Aim: among 12 crystals that contain silicon, find one with a minimum direct gap of 2.915 eV, within 0.300 eV. Candidates are calculated one by one with HSE06+D3(BJ) in VASP. All structures had been relaxed with PBEsol prior to the calculations.

Listed below, the mean atomic mass of every candidate, known beforehand.

| candidate | mean atomic mass (u) |
|---|---|
| ZnCu2SiTe4 (I-42m) | 91.37 |
| CaCu2SiTe4 (I-42m) | 88.21 |
| Mg2Si (antifluorite) | 25.56 |
| CdCu2SiTe4 (I-42m) | 97.25 |
| SiO2 (P3_221) | 20.03 |
| SiC (R3m) | 20.05 |
| Si3N4 (I-43d) | 20.04 |
| Si3GeO8 (P3) | 23.74 |
| Si2Bi3PO14 (P1) | 46.90 |
| SiO2 (I4_1/amd) | 20.03 |
| SrSiGePbO6 (Pmmm) | 49.15 |
| Cu2HgSiTe4 (I-42m) | 108.27 |

Guide for the search: in crystals that contain silicon, earlier results pair a higher mean atomic mass mostly with a smaller minimum direct gap.

First candidate: CaCu2SiTe4, with a minimum direct gap of 2.192 eV. Since the value is below the target, SrSiGePbO6 follows, with its lower mean atomic mass of 49.15 u. It gives 2.808 eV. This crystal is the one sought. Search complete.